# SiC3 (Pmm2): choice of pressure for a target lattice parameter a

The target is a lattice parameter a of 2.8034 Å for SiC3 (Pmm2), with a tolerance of 0.0005 Å. The setting varied is pressure. Each run is a PBE+D3(BJ) calculation in the unnamed plane-wave code. No setting other than 0, 2, 4 and 8 GPa is open for a run.

The first run, at 8 GPa, gives 2.8126 Å.

The search began at the end of the range. That first value was too high. So the remaining settings all lie on one side. Next comes 2 GPa, which gives 2.8066 Å.

A linear estimate from the last two runs puts the target near −1.2 GPa. The run is made at 0 GPa, the closest available setting. The result is 2.8035 Å.

The result meets the target within the tolerance. No further runs are needed.

The following table collects the runs discussed above, from first to last.

```
pressure (GPa),a (Å)
8,2.8126
2,2.8066
0,2.8035
```